This section describes a search among 8 single layers for an electron affinity of 3.8 eV, allowing 0.1 eV. Candidates are calculated one at a time with PBE+D3(BJ) in GPAW. We begin from the band gap of the candidates, taken from earlier calculations and given in the table that follows.

| candidate | band gap (eV) |
|---|---|
| Pd3P2S8 | 1.783 |
| In8Se5S3 | 1.748 |
| AlHO2 | 4.273 |
| ZrHf3Se7S | 0.494 |
| NbS2Cl2 | 1.633 |
| PtO2 | 1.692 |
| CaMg2I6 | 3.653 |
| BiSb3Te5Se | 0.671 |

For single layers, earlier results indicate that the electron affinity is mostly smaller where the band gap is larger. The choice of candidates follows this trend. The first candidate is PtO2. Its electron affinity is 5.3 eV. Since the value is too high, we choose AlHO2, which has a larger band gap of 4.273 eV. The calculation yields 1.4 eV. To raise the value, the next candidate is Pd3P2S8, with a smaller band gap, namely 1.783 eV. Its result is 4.6 eV. We are above the target, so a crystal with a larger band gap comes next. For CaMg2I6, with 3.653 eV, the value is 2.8 eV. Here the search stops with no hit. The rule behind the search, applied to the results gathered so far, calls for a band gap between 1.783 eV and 3.653 eV. No candidate left untried lies between these bounds. The best result obtained is still that of Pd3P2S8, which gave 4.6 eV.